The volume per atom of ZnCdO2 (Cm) should come to 13.47 Å³, within 0.03 Å³. Runs with r2SCAN in VASP search for the biaxial strain in the (001) plane that gives it. Runs are possible only at -4.5, -3, -1.5 and 0 %.

The search starts at -3 %, which gives 13.68 Å³.

Because stretching a crystal usually gives it more volume, a value that is too high points to -4.5 % as the next setting. It gives 13.48 Å³. This meets the target of 13.47 Å³ within tolerance, and no further runs are needed.